The task is to bring the minimum direct gap of WMoS4 (single layer) to 1.759 eV, within 0.004 eV, by changing the strain along the line at right angles to a shortest lattice vector under uniaxial stress. Each run is a PBEsol calculation in VASP. We can only run the calculation at -0.75, 0, +0.75 and +1.5 %. No other settings are available.

At 0 %, the first run gives 1.819 eV. The value is too high. We do not yet know the direction, so a second run is made at +1.5 %. The result is 1.759 eV. The value matches 1.759 eV within the tolerance, and no further run is needed.